The task is to pick from 11 crystals with the antifluorite structure the one whose density is 10.284 g/cm³, to within 0.300 g/cm³. Each candidate in turn is calculated with SCAN, using GPAW 26.7.0.

The mean atomic mass of every candidate is known in advance. It is listed below.

| candidate | mean atomic mass (u) |
|---|---|
| Ca2Si | 36.1 |
| Li2O | 10.0 |
| In2Pt | 141.6 |
| Ga2Au | 112.1 |
| Al2Au | 83.6 |
| Rb2Se | 83.3 |
| In2Au | 142.2 |
| K2Te | 68.6 |
| Mg2Pt | 81.2 |
| Li2S | 15.3 |
| Al2Ir | 82.1 |

In crystals with the antifluorite structure, a higher mean atomic mass tends to come with a higher density. Earlier results show this, and it steers the next pick. We start with In2Pt, which gives 11.078 g/cm³. This lies above the target. We move to a lower mean atomic mass and pick Ga2Au (112.1 u). It gives 10.274 g/cm³. This crystal fits. No further candidate is needed.